Which of 9 films with (100) faces that contain oxygen has an electron affinity of 2.9 eV, within 0.1 eV? We calculate the electron affinity for one candidate at a time, with r2SCAN+rVV10 in the unnamed code. The atom positions and cell shapes come from an earlier relaxation with PBEsol. For each candidate, the band gap comes from earlier calculations. They are listed here.

```
candidate	crystal structure	film	band gap (eV)
TiVO4(100)	P-42_1m	9.1 Å	0.32
TaCrO4(100)	Pmn2_1	9.1 Å	1.00
ZrO2(100)	–	8 Å, O at the surface	4.04
HfO2(100)	Pca2_1	7.8 Å	4.54
SrYCoO4(100)	I4mm	3.7 Å	1.05
AlIn2Cu3O6(100)	C2/m	15.2 Å	0.67
Zr3S2O4(100)	–	8 Å, S at the surface	1.67
Mg4ZnO5(100)	C2/m	12.9 Å	0.55
SiGeN2O(100)	P2_1	14.4 Å	3.54
```

A rule of thumb guides the next pick. In earlier results for films with (100) faces that contain oxygen, those with a larger band gap mostly have a smaller electron affinity.

First up is AlIn2Cu3O6(100), with an electron affinity of 4.4 eV. Too high. SiGeN2O(100) has a larger band gap, namely 3.54 eV, so it comes next. It gives 3.5 eV. That is too high. So the next crystal should have a larger band gap. We pick HfO2(100), with 4.54 eV. It gives 3.0 eV. That is close enough to 2.9 eV. The search among the crystals ends here.